Calculations with PBE in PySCF are used to find the pressure at which the Fermi velocity of LiAl (Fd-3m) matches 5.471 ×10⁵ m/s, with a tolerance of 0.010 ×10⁵ m/s. The crystal structures used in these calculations had previously been relaxed with r2SCAN. Runs were possible at 0, 4, 8 and 12 GPa only, and the discussion below is confined to these settings.

Beginning at 0 GPa, the first run returns 5.700 ×10⁵ m/s. With the initial run placed at the end of the range and its result lying above the target, every remaining candidate setting lies on a single side. Of these, 4 GPa is taken next, and it gives 5.610 ×10⁵ m/s. A straight line through the last two results reaches the target at about 10.2 GPa. The nearest available setting is 12 GPa, which gives 5.470 ×10⁵ m/s. With this result, the target of 5.471 ×10⁵ m/s is met within the tolerance, and the search concludes after three runs.